Finding the right biaxial strain in the (001) plane for a target band gap of SiGeSn2O8 (Immm)

Using PBEsol in VASP, we search for the biaxial strain in the (001) plane that gives SiGeSn2O8 (Immm) a band gap of 1.81 eV, within a tolerance of 0.03 eV. In this set of calculations, runs are possible at -2.25, -1.5, -0.75 and 0 % and nowhere in between.

At 0 %, the first result is 1.42 eV. We started at the edge of the range and landed too low. From here the search can only go one way, so we try −0.75 %. This gives 1.61 eV.

From a linear estimate, the target should lie near −1.54 %. The closest setting available is −1.5 %, giving 1.81 eV. So −1.5 % does it, with 1.81 eV. That took three runs.